The task is to find which of 10 crystals of four elements has a density of 5.491 g/cm³, within 0.200 g/cm³. For this, the density of one candidate after another is calculated with r2SCAN, using the unnamed plane-wave code.

Before the search is started, the mean atomic mass is known for every candidate, as shown below.

| candidate | structure | mean atomic mass (u) |
|---|---|---|
| Ba2HfRuO6 | P4/mmm | 65.0 |
| ZrHfTi2W8 | P3m1 | 153.0 |
| Mg2AlCuSe4 | I-42m | 56.9 |
| NbVCS | R3m | 47.0 |
| ScAl2InN4 | I-4 | 33.7 |
| Al2Ag2SeS3 | C2 | 55.6 |
| La4C4S3O | Cm | 59.7 |
| Mn2FeCo2Ni7 | Pm | 57.9 |
| TiMo2SnTe8 | C2/m | 114.9 |
| Ga2In4Sb3As3 | P3m1 | 99.1 |

For crystals of four elements, the mean atomic mass and the density have mostly risen together in earlier results: a higher mean atomic mass went with a higher density. The next candidate is chosen on this basis.

To begin with, the density of La4C4S3O is calculated. It is 4.544 g/cm³.

The value is too low. The next candidate is therefore Ga2In4Sb3As3, whose mean atomic mass of 99.1 u is higher, and 5.513 g/cm³ is found for it.

Since the result is close enough to the target, 5.491 g/cm³, this crystal is taken as the answer.